The task is to find, among 10 crystals that contain molybdenum, one with a Debye temperature of 410.47 K within 8.00 K. The Debye temperature is calculated with MACE-MPA-0 in MACE, candidate by candidate. The mean nearest-neighbour distance of each candidate is known from earlier calculations:

| candidate | structure | mean nearest-neighbour distance (Å) |
|---|---|---|
| AlRu2Mo | Heusler | 2.65 |
| NbCo4Mo | F-43m | 2.49 |
| Pd3Rh5Mo | Imm2 | 2.69 |
| ReWMo2As4P4 | P1 | 2.35 |
| Li2ZrMoO6 | R3 | 1.97 |
| FeMoSi2 | P2_1 | 2.34 |
| Nb2WMo2 | Fmm2 | 2.74 |
| NbW2MoC4 | Pmm2 | 2.20 |
| TiCo4Mo | F-43m | 2.49 |
| Ti2Nb2MoC5 | R-3m | 2.20 |

Earlier results for crystals that contain molybdenum show that those with a larger mean nearest-neighbour distance mostly have a lower Debye temperature. This guides the choice. The first calculation, for NbW2MoC4, gives 579.69 K. Too high. We move to a larger mean nearest-neighbour distance and take TiCo4Mo (2.49 Å), which gives 388.26 K. Too low. We move to a smaller mean nearest-neighbour distance and take ReWMo2As4P4 (2.35 Å), which gives 414.62 K. This is the crystal that was looked for, and the search ends.